This search looks for the biaxial strain in the (001) plane that brings the volume per atom of Fe3OsB4 (Pm) to 8.77 Å³, to within 0.01 Å³, using PET-OMat-S calculations in UPET 0.3.1. The set of permitted settings is limited to -1, 0, +1 and +2 %.

The initial run is made at 0 % and gives 8.62 Å³. +2 % is chosen next because the value is too low and stretching a crystal usually gives it more volume. The calculation returns 8.77 Å³. This is within the tolerance of the target, and the search ends after two runs.